## Finding the biaxial strain in the (0001) plane that gives LiGaGe (P6_3mc) a chosen in-plane stress

Our target is an in-plane stress of −2.671 GPa for LiGaGe (P6_3mc), within 0.400 GPa. We vary the biaxial strain in the (0001) plane and calculate each setting with AM05 in SIESTA. The answer has to come from a fixed set of settings, because runs are possible only at -2, -1, +1 and +2 %.

We start with +1 % and obtain 1.581 GPa.
The last value is too high, and more stretching needs more tensile stress. So we step to −2 %, where the calculation returns −3.469 GPa.
The results at −2 % and +1 % enclose the target. A run at −1 %, between them, gives −1.665 GPa.
The search ends without a match. Between the neighbouring settings −2 % and −1 % the result crosses −2.671 GPa, yet both miss the tolerance. −2 % gives the nearest value, −3.469 GPa, and the crossing lies at about −1.6 % by linear interpolation.

The following table gathers each of these runs in the sequence we performed them.

```
strain (%)  in-plane stress (GPa)
1                           1.581
−2                         −3.469
−1                         −1.665
```